The problem is to find the biaxial strain in the (0001) plane at which the mean nearest-neighbour distance of ScInN2 (P3m1) reaches 2.1257 Å, within 0.0007 Å. Calculations with PET-MAD-S 1.6 in UPET 0.3.1 are used to answer it. Runs may be carried out at -1, 0, +1 and +2 %, and at no other settings.

We begin at 0 %, which yields 2.1213 Å. We know from physics that stretching a crystal usually moves its atoms apart. With the present value too low, the appropriate next setting is +1 %, and the calculation there gives 2.1258 Å. This agrees with the target within the tolerance, and the search concludes. If the value is taken to vary linearly between the runs, the target of 2.1257 Å itself corresponds to about +0.98 %.